Selection of a crystal with a required volume per atom from crystals of space group C2/m

This entry records the search for a crystal, among 12 crystals of space group C2/m, with a volume per atom of 29.532 Å³, within 0.800 Å³. The volume per atom is calculated with r2SCAN in VASP, one candidate at a time. The table below gives the known mean atomic mass for every candidate.

| candidate | mean atomic mass (u) |
|---|---|
| TiRuSb2O6 | 49 |
| GeSn4PbTe6 | 127 |
| La2LuAlO6 | 58 |
| ZrSi2GeO8 | 29 |
| Al3W2MoO12 | 41 |
| KAg3Se2 | 87 |
| Ge6Te2SeS3 | 72 |
| Hf4CdPt | 170 |
| NiCu | 61 |
| Ba2LaNbO6 | 60 |
| Mg2ZnCdSe4 | 68 |
| TiSn3Se4S4 | 71 |

Among crystals of space group C2/m, earlier results indicate that a higher mean atomic mass mostly goes with a larger volume per atom. The choice of candidates follows this trend. The initial calculation, for TiRuSb2O6, returns 12.832 Å³. With the value too low, GeSn4PbTe6 is chosen next for its higher mean atomic mass of 127 u. The calculation returns 31.817 Å³. Too high, so KAg3Se2 is tried next, with a lower mean atomic mass of 87 u. Its result is 24.178 Å³. The search ends here without a match. Judging by the results obtained so far and by the rule that guided the search, the crystal sought should have a mean atomic mass between 87 u and 127 u, yet none of the candidates not yet computed falls within that interval. The closest value found was that of GeSn4PbTe6, at 31.817 Å³.